Setting the minimum direct gap of LuF3 (ReO3 type) through the strain along [001] under uniaxial stress

Take LuF3 (ReO3 type). We change its strain along [001] under uniaxial stress until the minimum direct gap is 6.09 eV, within 0.01 eV. The calculations are PBEsol, done in VASP. Nothing between the listed points is computed. The available settings are -1.2, 0, +1.2 and +2.4 %.

The search begins at −1.2 %, which gives 6.03 eV. At the extreme setting used first, the computed value is too low. The remaining settings lie on a single side, and +1.2 % is taken next. It gives 6.13 eV. Draw a straight line through the last two runs. It hits the target at about +0.2 %. The nearest setting we can use is 0 %, and it gives 6.09 eV. This meets the target 6.09 eV within the tolerance. No more runs are needed.